The task is to find the share of Ge replaced by Si at which the volume per atom of NbCoGe (half-Heusler) reaches 14.720 Å³, within 0.020 Å³. Calculations with revTPSS in VASP 6.6.1 answer it. Only 0, 25, 50, 75 and 100 % can be used. Other settings are not available for runs.

The search starts at 25 %. The result is 14.763 Å³.

The value is above the target. One run does not show which way to go. So a second run is made at 50 %, giving 14.664 Å³.

The target, 14.720 Å³, sits between two neighbouring settings. These are 25 % and 50 %. Each result is outside the tolerance. 25 % gives the nearer value, 14.763 Å³. Interpolating between them gives roughly 36 %.